### Finding the share of Si replaced by Sn that gives Si3Ge3N8 (Pm) a target volume per atom

This search looks for the share of Si replaced by Sn at which Si3Ge3N8 (Pm) reaches a volume per atom of 14.545 Å³, within 0.100 Å³. I ran the calculations with vdW-DF-C09 in SIESTA. In this setup, runs are possible only at 0, 33.3, 66.7 and 100 %.

At 66.7 %, the first result was 13.557 Å³. With the value too low and only one run done, I chose 0 % as a probe. It gave 11.609 Å³.

Since the value moved away from the target, I went to 100 % on the opposite side and obtained 14.575 Å³. The result lies within the tolerance of the target, so no further runs are needed. The exact target of 14.545 Å³ corresponds to roughly 99.0 %, interpolated between the runs.